# Searching crystals that contain antimony for a target minimum direct gap

Out of 10 crystals that contain antimony, we look for one with a minimum direct gap of 2.3 eV, within 0.1 eV, and compute the minimum direct gap one candidate at a time with LDA in SIESTA 5.4.2. The structures we start from come out of an earlier relaxation with r2SCAN, not with the method used here. We start with what we have, the mean atomic mass of every candidate:

| candidate | structure | mean atomic mass (u) |
|---|---|---|
| Al5Ga3Sb4As4 | Cm | 70.7 |
| Al5SbAs4 | Imm2 | 55.6 |
| Na3SbO4 | P-43n | 31.8 |
| Li3SbS4 | I-43m | 33.9 |
| ScNiSb | half-Heusler | 75.1 |
| NaSbO3 | Pnma | 38.5 |
| Li3SbO4 | P-43n | 25.8 |
| AlGaSbP | P3m1 | 62.4 |
| Al7Sb4As3 | Cm | 64.3 |
| BaSrSb2O6 | Cm | 56.4 |

If we look at earlier results for crystals that contain antimony, a higher mean atomic mass mostly comes with a smaller minimum direct gap. We choose the next candidate with that in mind.

The first candidate is Al5SbAs4, which gives 0.9 eV.

That lands too low. We choose Li3SbO4, which has a lower mean atomic mass of 25.8 u, and get 2.4 eV.

That matches what we want, so this crystal is our answer.